Search over 13 crystals that contain tellurium for a minimum direct gap of 0.98 eV, within 0.04 eV. One PBE calculation per candidate, run in VASP. Each candidate's formation energy is already known from earlier calculations, as listed below.

```
candidate    structure  formation energy (eV/atom)
Pb5Te2SeS2        I4mm                      -0.447
TeSe5               C2                      -0.002
GaTlTeSe            C2                      -0.274
MgZn5Hg2Te8       P3m1                      -0.414
HfGeTe4         Cmc2_1                      -0.462
ZnCd2HgTe4        P3m1                      -0.363
Zn5TeSeS3         Imm2                      -0.679
Cd5PbTe5Se        P3m1                      -0.426
Zn5TeSe4         I-4m2                      -0.645
MgZnCd2Te4          Cm                      -0.551
Be2TeS           P-4m2                      -0.605
Cd4Te3Se         P-43m                      -0.490
KBiTe2            R-3m                      -0.623
```

For crystals that contain tellurium, earlier results link formation energy and minimum direct gap: where the formation energy is higher, the minimum direct gap is mostly smaller. This sets the order of the search.

The search starts at Be2TeS, which gives a minimum direct gap of 1.65 eV. Too high. GaTlTeSe, whose formation energy is -0.274 eV/atom, is higher in formation energy and gives 0.51 eV. Linear estimate: target near formation energy -0.410 eV/atom. MgZn5Hg2Te8, at -0.414 eV/atom, is closest among those left and gives 0.29 eV. MgZn5Hg2Te8 does not follow the trend in formation energy and moves away from the target. Proceeding with the remaining candidates. To bring the value up, MgZnCd2Te4 is chosen for its lower formation energy (-0.551 eV/atom). Result: 1.00 eV. That is within the tolerance around the target of 0.98 eV, so this crystal is the answer. The search took four runs.